The search covered 11 crystals of space group I-4m2, and the aim was a transverse speed of sound of 3.028 km/s, within 0.090 km/s. The transverse speed of sound was obtained for each candidate in turn with PET-MAD-S 1.6 in UPET 0.3.1. The volume per atom of each candidate was known from earlier calculations and is listed in the following table.

```
candidate  volume per atom (Å³)
Hg5TeSe4                 30.902
LaGa3Au                  20.187
Ga2CuPS2                 19.222
AlIn2N3                  13.656
B3PN2                     7.596
GaIn2As2N                21.781
GaIn2Sb3                 32.932
AlCuPt2                  14.089
AlGa2As2N                18.451
ZrHfTi2N4                10.811
ZrBN2Cl                  13.835
```

In choosing among the candidates, use was made of earlier results for crystals of space group I-4m2: those with a larger volume per atom had mostly shown a lower transverse speed of sound.

The first crystal calculated was AlIn2N3. Its transverse speed of sound came out at 3.566 km/s. As the value was above the target, ZrBN2Cl was calculated next, having a larger volume per atom, 13.835 Å³. It gave 2.941 km/s. This result met the target of 3.028 km/s within the tolerance, so the crystal sought had been identified after two runs.